We have 8 crystals of space group Pmm2 and want one with a density of 5.540 g/cm³, within 0.070 g/cm³. The density is calculated for one candidate at a time, with revPBE+D3(BJ) using CP2K.

The table below gives the known mean atomic mass of each candidate.

```
candidate     mean atomic mass (u)
SrHgPBr                        100
Ga2In2SbAs2P                    84
AlAgSeO                         57
AlGaAsN                         46
GaB3SbN3                        33
CdHgTeSe                       130
GaInSbAs                        95
GaB3PN3                         22
```

The choice is guided by earlier results for crystals of space group Pmm2. In these, a higher mean atomic mass mostly comes with a higher density.

We begin with CdHgTeSe. Its density comes out as 6.813 g/cm³. This is above the target. A lower mean atomic mass should help. Ga2In2SbAs2P has a mean atomic mass of 84 u, and its result is 5.348 g/cm³. A straight line through the last two results puts the target at a mean atomic mass of about 90 u. Of the remaining candidates, GaInSbAs comes nearest, with 95 u, and gives 5.570 g/cm³. This crystal therefore meets the target, and the search stops after three runs.